Here is the question. At which biaxial strain in the (0001) plane does the maximum zone-centre phonon frequency without LO shift of GaInP2 (P3m1) reach 388.78 cm⁻¹, within 1.00 cm⁻¹? We answer it with PBEsol calculations in VASP. Nothing between the listed points is computed. The available settings are -4.5, -3, -1.5 and 0 %.

First try: 0 %. That gives 364.53 cm⁻¹. At the extreme setting used first, the computed value is too low. The remaining settings lie on a single side, and −3 % is taken next. It gives 379.69 cm⁻¹. Draw a straight line through the last two runs. It hits the target at about −4.8 %. The nearest setting we can use is −4.5 %, and it gives 388.21 cm⁻¹. That is close enough to the target. The search took three runs.